At what biaxial strain in the (010) plane is the mean nearest-neighbour distance of AlGa2P3 (Cm) 2.3521 Å, to within 0.0030 Å? We find out with r2SCAN calculations in VASP. Runs are possible only at -1, 0, +1 and +2 %.

The first try uses 0 % and yields 2.3600 Å. Because stretching a crystal usually moves its atoms apart, a value that is too high calls for a step toward −1 %. That run yields 2.3462 Å. −1 % and 0 % sit next to each other in the list of settings. Their results enclose 2.3521 Å, but each misses it by more than the tolerance. The search stops here with −1 % as the closest, at 2.3462 Å. A straight line between the two points crosses the target near −0.6 %.